Using SevenNet 0.13.0 at the SevenNet-0 level, we search for the pressure at which the lattice parameter a of FePt3 (P4/mmm) equals 3.868 Å within 0.001 Å. The set of settings at which runs were possible comprises 0, 1.5, 3, 4.5 and 6 GPa and no others.

The search starts at 0 GPa and returns 3.882 Å.

The value obtained so far is too high. Since pressure usually shortens the lattice parameters, the next run used 1.5 GPa, which gave 3.874 Å.

The straight line through the preceding two runs meets the target at roughly 2.6 GPa. At the nearest available setting, 3 GPa, the result is 3.868 Å.

This value lies within the tolerance, and the search therefore ends after three runs.

The table below lists each of the runs discussed, in the order of execution.

```
pressure (GPa)  a (Å)
0               3.882
1.5             3.874
3               3.868
```